The strain along [100] under uniaxial stress is varied until the band gap of Si3SnO8 (Cmmm), calculated with SCAN in VASP, lies within 0.01 eV of 4.16 eV. The choice is limited to -1.2, 0, +1.2 and +2.4 %, since runs are possible only there.

The search starts at 0 %, which gives 4.28 eV. The result lies above the target, and one run cannot tell which way to move. Trying +2.4 % gives 4.16 eV. That lies close enough to the target of 4.16 eV, and the search stops here.